I looked for the biaxial strain in the (0001) plane at which the strain normal to the plane of Y2O3 (R-3c) comes to -0.91 %, within 0.20 %, using PBEsol in SIESTA. The available settings for runs are -1.5, -0.75, +0.75 and +1.5 %, and no others.

The first run, at -0.75 %, gives 0.80 %. The value so far is too high. Since a crystal that is stretched in a plane usually gets thinner across it, the next run was +0.75 %, which gave -0.79 %. So the setting is +0.75 %: it gives -0.79 %, close enough to -0.91 %.